This section searches 13 crystals that contain sulfur for one whose effective hole mass is 0.26 mₑ, within 0.01 mₑ. Each candidate is calculated separately with PBE+D3(BJ) in CP2K. The crystal structures were relaxed beforehand with PBEsol, a different method from the one used for these values. The candidates and their minimum direct gaps, taken from earlier calculations, are as follows.

```
candidate    structure  minimum direct gap (eV)
ZnCd5S6             R3                    1.301
MgZn3CdS5          R3m                    1.712
CdZnS2              Pm                    1.380
AgBi2S3Br       P2_1/m                    1.317
ZnSiCS             R3m                    2.020
GaBSO2            Ima2                    2.232
MgZnCdS3          P3m1                    1.791
Mg2Cd2HgS5         R3m                    0.949
Zn3Cd2HgS6        P3m1                    0.766
Mg3Se2S         Cmc2_1                    2.692
MgZn3SeS3          R3m                    1.674
MgPb2SeS2         Imm2                    1.083
ZnHgSiSe2S2        P-4                    1.453
```

The choice was guided by a trend found in earlier results for crystals that contain sulfur: where the minimum direct gap is larger, the effective hole mass is mostly larger as well.

1. The first calculation, for MgZn3CdS5, yields an effective hole mass of 0.54 mₑ.
2. The result lies above the target, so ZnHgSiSe2S2, whose minimum direct gap is smaller at 1.453 eV, is calculated next. It yields 0.58 mₑ.
3. The calculation for ZnHgSiSe2S2 moved the result away from the target, in contradiction to the rule of thumb. The minimum direct gap alone does not decide the outcome, and further candidates are calculated. Since the result is too high, ZnCd5S6 is chosen next for its smaller minimum direct gap of 1.301 eV. Its calculated value is 0.36 mₑ.
4. The value exceeds the target. The next candidate therefore has a smaller minimum direct gap: MgPb2SeS2, at 1.083 eV, which gives 0.26 mₑ.

Its value lies within the tolerance, and it is thus the crystal sought.